This section looks for a minimum direct gap of 0.712 eV, to within 0.060 eV, among 9 crystals that contain tin. The minimum direct gap of each candidate is computed separately with LDA in FLEUR MaX-R8.1. All calculations start from structures relaxed with r2SCAN+rVV10.

The table below gives the known mean atomic mass of every candidate.

```
candidate   structure  mean atomic mass (u)
SnAsBr           P3m1                  91.2
SnSe             Pnma                  98.8
HfSnO3            R-3                  69.0
Sn2SeS         Pmc2_1                  87.1
Ge3SnTeSe3         Pm                  87.6
CdSnO2         P4/nmm                  65.8
SnO            Pmn2_1                  67.4
GeSnTeS           R3m                  87.8
Sn2TeSe        Pmn2_1                 111.0
```

The choice is guided by earlier results for crystals that contain tin, in which a higher mean atomic mass mostly coincides with a smaller minimum direct gap. We start with SnAsBr, which gives 0.857 eV. Being above the target, this calls for a higher mean atomic mass. SnSe, at 98.8 u, gives 0.851 eV. The value is too high, so we turn to Sn2TeSe, whose mean atomic mass is higher at 111.0 u. Its result is 0.699 eV. With a result inside the tolerance, this is the crystal sought, found after three runs.